Which of 15 crystals with the spinel structure has a minimum direct gap of 2.301 eV, within 0.100 eV? We calculate the minimum direct gap with r2SCAN in VASP 6.6.1, one candidate at a time.

Earlier calculations give the mean nearest-neighbour distance of each candidate, listed in the table below.

```
candidate  mean nearest-neighbour distance (Å)
Y2CdSe4                                   2.73
Ag2MoO4                                   1.98
Mg2GeO4                                   1.86
Sc2CdS4                                   2.55
ZnAl2O4                                   1.92
MgRh2O4                                   2.01
In2CdSe4                                  2.69
MnRh2O4                                   2.05
In2CdS4                                   2.57
CdAl2O4                                   1.96
ZnAl2Se4                                  2.49
Ge2SiN4                                   1.85
La2CdS4                                   2.70
ZnRh2O4                                   2.01
Y2CdS4                                    2.62
```

Earlier results for crystals with the spinel structure show that those with a larger mean nearest-neighbour distance mostly have a smaller minimum direct gap. We use this to guide the choice.

For MnRh2O4, our first candidate, the calculation gives 1.175 eV.

The result is below the target. We therefore pick a crystal with a smaller mean nearest-neighbour distance, Ge2SiN4 (1.85 Å), and get 2.234 eV.

We are within the tolerance now, so the search stops here with this crystal after two runs.